The task is to find, among 9 crystals of space group Pc that contain selenium, a crystal whose band gap is 0.8 eV, within 0.1 eV. Each candidate is calculated in turn with PBE as implemented in VASP 6.6.1.

For all candidates, the mean atomic mass is known in advance, as given in the following table.

| candidate | mean atomic mass (u) |
|---|---|
| MgZnCd2Se4 | 78.8 |
| Zn3Cd3Te2Se2S2 | 84.2 |
| HfSnSe4 | 102.2 |
| Al2CuAgSe4 | 67.7 |
| HfWSe4 | 113.0 |
| ZrWSe4 | 98.5 |
| Ru2SnSeS2 | 77.3 |
| GaAgSeS | 72.2 |
| ZrHfSe4 | 97.6 |

In crystals of space group Pc that contain selenium, as earlier results show, those with a higher mean atomic mass mostly have a smaller band gap. The search is directed accordingly. A first calculation for GaAgSeS yields 0.5 eV. This is too low, so a crystal with a lower mean atomic mass comes next: Al2CuAgSe4, whose mean atomic mass is 67.7 u. It gives 0.8 eV. The search thus ends with this crystal, which meets the target within the tolerance.